### Finding the pressure at which Ni6Si2Ge (P-6) reaches the wanted density of states near the Fermi level

At what pressure does the density of states near the Fermi level of Ni6Si2Ge (P-6) come to 0.381 states/eV per atom, within 0.003 states/eV per atom? The runs below, done with LDA in CP2K 2026.2, answer this. I should say that runs are possible at 0, 5, 10, 15 and 20 GPa and at nothing in between.

Starting at 0 GPa, the result was 0.296 states/eV per atom. Next comes 10 GPa, with a result of 0.344 states/eV per atom. The reason for this choice is that the first run, at an end of the available settings, gave a value that was too low, which leaves only one side open. A linear estimate from the last two runs gives about 17.7 GPa. The next run was therefore at 20 GPa, the nearest available setting, with a result of 0.382 states/eV per atom. This result is close enough to 0.381 states/eV per atom, so no further runs are needed. The search took three runs in total.